The search for a given density of states near the Fermi level among crystals that contain titanium

The question considered here is which of 10 crystals that contain titanium reaches a density of states near the Fermi level of 0.53 states/eV per atom to within 0.04 states/eV per atom. Calculations in VASP with PBEsol address it, candidate by candidate.

The mean nearest-neighbour distance of each candidate is known from earlier calculations and is listed in the following table.

| candidate | structure | mean nearest-neighbour distance (Å) |
|---|---|---|
| TiTaSi2 | R-3m | 2.52 |
| TiMnPb2O6 | P4/mmm | 2.07 |
| TiTaVC3 | P3m1 | 2.13 |
| YScTi2O6 | P-3m1 | 2.02 |
| Ti4VN5 | R-3m | 2.08 |
| TiW | P3m1 | 2.75 |
| ZrTiW3C5 | R3m | 2.18 |
| Ti3Bi | P6_3/mmc | 2.85 |
| LiTiAg2 | Heusler | 2.74 |
| RbTiSeO | Pmm2 | 2.27 |

Among crystals that contain titanium, a larger mean nearest-neighbour distance has generally been found to accompany a higher density of states near the Fermi level in earlier results. The selection of candidates is guided accordingly.

The first candidate is LiTiAg2, with a density of states near the Fermi level of 0.99 states/eV per atom. To lower the result, a candidate with a smaller mean nearest-neighbour distance is selected, namely TiTaSi2 (2.52 Å). It yields 0.60 states/eV per atom. The result is above the target, which points to a crystal with a smaller mean nearest-neighbour distance. For RbTiSeO, with a mean nearest-neighbour distance of 2.27 Å, the value obtained is 0.50 states/eV per atom. With a value of 0.50 states/eV per atom, RbTiSeO lies within the tolerance of the target, and three runs suffice.